# How the strain along [001] under uniaxial stress must be set to reach the wanted uniaxial stress in ScInN2 (P4/mmm)

Problem: at which strain along [001] under uniaxial stress does the uniaxial stress of ScInN2 (P4/mmm) reach -1.96 GPa, to within 0.40 GPa? This is answered by calculations with PBEsol in GPAW. The available settings are -1.5, -0.75, +0.75 and +1.5 %. Runs cannot be performed anywhere else.

We start at +0.75 % and obtain 1.78 GPa.

The current result is too high. Given that more stretching needs more tensile stress, -1.5 % is the sensible next choice, and it yields -4.02 GPa.

A straight line through the two latest results meets the target near -0.70 %, so the next run is at -0.75 %: -1.93 GPa.

That lies within the tolerance, and the search is complete after three runs.